### Screening crystals that contain tellurium for a target volume per atom

Which of 9 crystals that contain tellurium has a volume per atom of 25.019 Å³, within 0.200 Å³? The candidates were calculated one at a time with PBE+D3(BJ) in Quantum ESPRESSO to answer this. Known values of the mean atomic mass for all candidates are collected in the following table.

| candidate | structure | mean atomic mass (u) |
|---|---|---|
| GaAgTeSe | R3m | 96 |
| GaTe | P6_3/mmc | 99 |
| Bi2Sb2Te3Se3 | Pm | 128 |
| Sb2Te2Se | R-3m | 116 |
| Al4TeSe2S | R3m | 53 |
| Sb2As2Te3Se3 | Pm | 101 |
| Bi2Te2ICl | P3m1 | 139 |
| In4TeSe2S | R3m | 97 |
| Ga4TeSe2S | R3m | 75 |

Earlier results for crystals that contain tellurium show that those with a higher mean atomic mass mostly have a larger volume per atom, and this guided the choice of candidates.

1. The first candidate is GaTe, whose volume per atom comes out as 30.039 Å³.
2. Being too high, the result leads to Al4TeSe2S, a candidate with a lower mean atomic mass of 53 u. Its calculation gives 25.088 Å³.

This is the crystal the search was looking for, so no further candidates were examined.